The task is to find the strain along [001] under uniaxial stress that gives Al2Au (antifluorite) a uniaxial stress of −1.06 GPa, to within 0.10 GPa. The uniaxial stress is calculated with PBE in GPAW. Only the settings -1.5, -0.75, +0.75 and +1.5 % can be computed.

At +1.5 %, the calculation yields 1.01 GPa. At this stage the value is too high. Because more stretching needs more tensile stress, the search moves to −0.75 %. The result is −0.54 GPa. The last two runs define a straight line. It meets the target at roughly −1.50 %, so the next run is at −1.5 %. The value is −1.08 GPa. The tolerance is satisfied. The search therefore ends.